**Adjustment of the strain normal to the plane of Cd2Hg2Te2SeS (Pmm2) by variation of biaxial strain in the (001) plane**

This section determines the biaxial strain in the (001) plane required for Cd2Hg2Te2SeS (Pmm2) to reach a strain normal to the plane of 1.171 % within 0.100 %. All runs were performed in LAMMPS at the Stillinger-Weber level. Of all conceivable settings, runs are possible only at -1, -0.5, +0.5 and +1 %.

An initial calculation at +0.5 % resulted in -0.550 %.
It is known that a crystal that is stretched in a plane usually gets thinner across it. Because the current value is too low, -1 % was chosen next, and it yielded 1.116 %.
The required value of 1.171 % is reproduced within the tolerance. No further settings were tried.